**Finding the share of Ba replaced by Sr at which BaO (NiAs type) reaches a target maximum zone-centre vibration frequency**

Finding the share of Ba replaced by Sr at which the maximum zone-centre vibration frequency of BaO (NiAs type) is 479 cm⁻¹, within 2 cm⁻¹, took several r2SCAN+D3(BJ) calculations in the unnamed code, which I describe below. I should add that I can only run the calculations at 0, 33.3, 66.7, 83.3 and 100 % and at nothing in between.

The first run, at 66.7 %, gave 473 cm⁻¹. This was below the target, but with only one run I could not tell which direction to take, so I tried 33.3 % next and got 456 cm⁻¹. A linear estimate from the last two runs gives roughly 78 %, and since 83.3 % is the nearest available setting, I ran that and obtained 480 cm⁻¹. Since this lies within the tolerance, the search was complete after three runs.